# Which of the crystals of space group P3m1 has the wanted band gap

Which of the 10 crystals of space group P3m1 has a band gap of 1.737 eV, within 0.040 eV? We calculate the band gap of one candidate after another with r2SCAN+D3(BJ) in GPAW. All structures had been relaxed with r2SCAN before the properties were calculated with a different method.

The mean atomic mass is already known for every candidate and is listed below:

| candidate | mean atomic mass (u) |
|---|---|
| Zn3HgTe4 | 113.39 |
| Ga3AlAs4 | 66.98 |
| Ga5InAs6 | 76.08 |
| Ga5InN6 | 45.62 |
| InSiCN | 42.23 |
| Zn2TeSe | 84.33 |
| Al6SbAs3P2 | 47.53 |
| Zn2CdSeS2 | 64.38 |
| Al3As2P | 43.63 |
| Al2SbAs | 62.66 |

To decide which candidate to try, we rely on earlier results for crystals of space group P3m1, in which those with a higher mean atomic mass mostly have a smaller band gap.

The search starts with Zn2CdSeS2, for which the result is 1.685 eV.

The result is too low, so we pick Al2SbAs, which has a lower mean atomic mass of 62.66 u. Its calculation gives 0.883 eV.

This goes against the rule of thumb, since Al2SbAs lands further from the target. Other things than the mean atomic mass matter too, and the search carries on. Since the result is below the target, we turn to a crystal with a lower mean atomic mass, namely InSiCN (42.23 u). It gives 1.910 eV.

Taking the last two results as points on a straight line places the target at a mean atomic mass near 45.67 u. With 45.62 u, Ga5InN6 is the nearest remaining candidate. It gives 1.071 eV.

As this falls short, the next choice is Al3As2P, whose mean atomic mass of 43.63 u is lower, and its result is 1.745 eV.

This is the crystal we were looking for, so the search ends here after five runs.